The aim here is to find the share of Hg replaced by Cd at which HgSe (zinc blende) attains a density of 6.83 g/cm³, to within 0.10 g/cm³. The density is computed with PBEsol in VASP 6.6.1. No settings other than 0, 25, 50, 75 and 100 % were considered in the runs.

The first run, at 100 %, gives 5.63 g/cm³. Starting from an end setting, the search obtained a value below the target, so only settings on the opposite side remain under consideration. Of these, 50 % is taken next and gives 6.83 g/cm³. With the result now inside the tolerance, the search ends. It required two runs in all.